# The density of Sc5GaN6 (P4/mmm) as a function of biaxial strain in the (001) plane

The question for Sc5GaN6 (P4/mmm) is at which biaxial strain in the (001) plane its density reaches 4.722 g/cm³, within 0.010 g/cm³. We answer it with PBEsol calculations in VASP. It is worth keeping in mind that the runs are limited to a fixed set of settings, namely -2, -1, 0, +1 and +2 %.

Our first run is at 0 %. It gives 4.783 g/cm³. As stretching a crystal usually lowers its density, and the present value is too high, the search moves towards +1 %. With this setting we obtain 4.716 g/cm³.

This agrees with the target within the tolerance, which concludes the search. An interpolation between the runs suggests that the value would be exactly 4.722 g/cm³ at about +0.91 %.